This section asks one question. What thickness of a film with (110) faces gives BSi2As (I-42d) a mean nearest-neighbour distance of 1.992 Å, within 0.003 Å? Runs with r2SCAN in VASP 6.6.1 settle it. Only the settings 3.6, 5.4, 7.2 and 9 Å are available for runs.

At 7.2 Å, the first run yields 2.040 Å.

This value is too high. With only one run, the direction is open. A second run at 3.6 Å gives 1.991 Å.

The value falls within the tolerance. The search took two runs in all.